Our target is a band gap of 2.7 eV, within 0.1 eV, among 11 crystals with the wurtzite structure. Candidates are calculated one at a time with SCAN in GPAW 26.7.0. Before the calculations reported here, each structure was relaxed with r2SCAN.

The table below gives the mean atomic mass of each candidate, which is known beforehand.

```
candidate  mean atomic mass (u)
ZnS                        48.7
GeSn                       95.7
ZnTe                       96.5
InAs                       94.9
CdTe                      120.0
HgSe                      139.8
NbN                        53.5
GaAs                       72.3
GaP                        50.3
SnC                        65.4
ZnSe                       72.2
```

For crystals with the wurtzite structure, earlier results indicate that the band gap is mostly smaller where the mean atomic mass is higher. We rely on this when choosing candidates.

1. We begin with InAs, whose band gap comes out at 0.0 eV.
2. This is too low, so we turn to a crystal with a lower mean atomic mass: GaP, whose mean atomic mass is 50.3 u. It gives 1.8 eV.
3. Since the value is too low, the next candidate should have a lower mean atomic mass. We chose ZnS, with 48.7 u, and found 2.7 eV.

This is within the tolerance of the target value, so this crystal is the one we were looking for, found after three runs.